Task: determine the pressure for which the basal-plane product of resistivity and mean free path of Ti (P6/mmm) equals 11.461 ×10⁻¹⁶ Ω m² to within 0.100 ×10⁻¹⁶ Ω m², using PBEsol calculations in the unnamed plane-wave code. Calculations can only be run at the following settings: 0, 4, 8 and 12 GPa.

The first run, at 0 GPa, gives 13.355 ×10⁻¹⁶ Ω m². The first run, at the outermost setting, gave a value that is too high. With that, the search can only move in one direction. Next comes 8 GPa, with a result of 11.407 ×10⁻¹⁶ Ω m². This is within the tolerance of the target, so the search ends here.